Among 10 point defects in crystals that contain aluminium, we seek one whose maximum gap near the Fermi level is 1.6 eV, to within 0.1 eV. Each candidate is calculated in turn with LDA, using SIESTA.

Earlier calculations provide the distance to the site's neighbours for every candidate. These values are collected below.

```
candidate,crystal structure,defect,mean distance to neighbours (Å)
AlGa2In2N5,Imm2,20% C,2.0651
ScAlGa2O6,R3,16.7% N,2.0219
InAlSb2,P3m1,25% Zn,2.6127
Al2InN3,Cmc2_1,8.33% O,1.9913
GaAlSb2,R3m,25% Zn,2.6005
AlIn5P6,Pm,"Hg-doped, cell of 24 atoms",2.5022
GaAlN2,P-4m2,25% Ge,1.9309
Al3InAs4,P-43m,"Sn-doped, cell of 32 atoms",2.6189
Al3InO6,R3,8.33% N,2.0001
Sc3Al2N5,R-3m,20% O,2.2025
```

Among point defects in crystals that contain aluminium, a larger distance to the site's neighbours has mostly gone together with a smaller maximum gap near the Fermi level in earlier results. We use this tendency to choose among the candidates.

Starting with GaAlN2 with 25% Ge, we obtain 2.7 eV. Since the value is too high, the next candidate should have a larger distance to the site's neighbours. We choose Sc3Al2N5 with 20% O (2.2025 Å), which gives 0.7 eV. Assuming a straight-line relation between the last two results, we arrive at a distance to the site's neighbours of about 2.0803 Å. Taking AlGa2In2N5 with 20% C, at 2.0651 Å the nearest remaining, we find 0.7 eV. This is too low, so a crystal with a smaller distance to the site's neighbours is taken next: Al2InN3 with 8.33% O, with a distance to the site's neighbours of 1.9913 Å. It gives 1.6 eV. This crystal is therefore the one sought, and the search ends here.